This search went through 13 crystals of space group R-3m to find one with a maximum zone-centre phonon frequency without LO shift of 664 cm⁻¹, within 20 cm⁻¹, with the maximum zone-centre phonon frequency without LO shift obtained for each candidate in turn from MACE-MPA-0 calculations in MACE. Before the search, the mean atomic mass of every candidate was already known. The values are listed here.

| candidate | mean atomic mass (u) |
|---|---|
| Mg2BiBr | 84.37 |
| SrPd4O8 | 49.33 |
| HfTaSi2 | 103.90 |
| Al2NiB6 | 19.72 |
| Fe2Ni2Pt | 84.83 |
| AlAgO2 | 41.71 |
| FeRuSi4 | 44.88 |
| Zn2Al3InO8 | 32.47 |
| Zr3Hf4N7 | 77.55 |
| KBiO2 | 70.02 |
| GaAgO2 | 52.40 |
| MgAl2N2 | 21.26 |
| InAgO2 | 63.67 |

The choice of the next candidate followed earlier results for crystals of space group R-3m, in which a higher mean atomic mass was mostly accompanied by a lower maximum zone-centre phonon frequency without LO shift. The first candidate was InAgO2, whose maximum zone-centre phonon frequency without LO shift came out at 522 cm⁻¹. Since the value was too low, the next candidate had a lower mean atomic mass. This was AlAgO2, with a mean atomic mass of 41.71 u, and it gave 592 cm⁻¹. Because the last result was too low, MgAl2N2, with a lower mean atomic mass of 21.26 u, was calculated next and gave 634 cm⁻¹. The result was below the target, and we moved to a lower mean atomic mass with Al2NiB6 (19.72 u), which gave 672 cm⁻¹. With this result close enough to 664 cm⁻¹, the search among the crystals was complete.